Calculations with VASP at the PBEsol level are used to find the strain along [100] under uniaxial stress at which Ba2TiSnO6 (P4/mmm) has a volume per atom of 13.524 Å³ ± 0.010 Å³. The data set contains runs at 0, +1, +2 and +3 % and at no other settings.

Starting value: 13.381 Å³ at 0 %. The current value is too low. Since stretching a crystal usually gives it more volume, the next setting is +2 %, which gives 13.527 Å³.

The result matches 13.524 Å³ within the tolerance. The search ends after two runs. Interpolation between runs places exactly 13.524 Å³ at about +1.96 %.